**Which biaxial strain in the (010) plane gives Al3In3As2P4 (Cm) the effective electron mass I want**

At which biaxial strain in the (010) plane does the effective electron mass of Al3In3As2P4 (Cm) reach 0.104 mₑ, within 0.004 mₑ? I answered this with PBEsol calculations in VASP. I have -0.8, 0, +0.8 and +1.6 % to choose from when setting up runs, and nothing in between.

The first run, at 0 %, gives 0.139 mₑ. Too high so far. With only one point the direction is unclear, so the second run is at +0.8 %, giving 0.112 mₑ. That step went the right way but not far enough, so I went further, to +1.6 %. It gives 0.102 mₑ. This lies within the tolerance, which ends the search after three runs. If I interpolate between runs, the setting for exactly 0.104 mₑ is about +1.440 %.